Finding the right biaxial strain in the (0001) plane for a chosen density in TiAs (NiAs type)

We look for the biaxial strain in the (0001) plane that gives TiAs (NiAs type) a density of 5.988 g/cm³, within 0.007 g/cm³. Each run is a PBEsol calculation in GPAW. Runs were possible at a fixed set of settings only. These were -0.8, 0, +0.8 and +1.6 %.

The first run is at +0.8 %. It gives 5.903 g/cm³.
The current value is too low. Here the physics helps, since stretching a crystal usually lowers its density. The next setting is therefore 0 %. It gives 5.950 g/cm³.
Draw a straight line through the last two points. It reaches the target near −0.65 %. At −0.8 %, the nearest option, the result is 5.992 g/cm³.
That meets the target of 5.988 g/cm³, so the search is over.